Finding the biaxial strain in the (0001) plane that gives SiGe3 (P3m1) a target density

The search looks for the biaxial strain in the (0001) plane that brings the density of SiGe3 (P3m1) to 4.69 g/cm³ within 0.02 g/cm³, using PBE calculations in GPAW. Only the settings -4.5, -3, -1.5 and 0 % are available for runs.

Starting at 0 %, the result is 4.45 g/cm³. With the value too low, the search moves toward -1.5 % because stretching a crystal usually lowers its density. That run gives 4.56 g/cm³.

The last two runs give a linear estimate of about -3.3 %, so the next run is at -3 %, the nearest available setting. It gives 4.68 g/cm³. The tolerance is met, which completes the search after three runs.

The table below lists all runs described above, in the order in which they were made.

```
strain (%),density (g/cm³)
0,4.45
-1.5,4.56
-3,4.68
```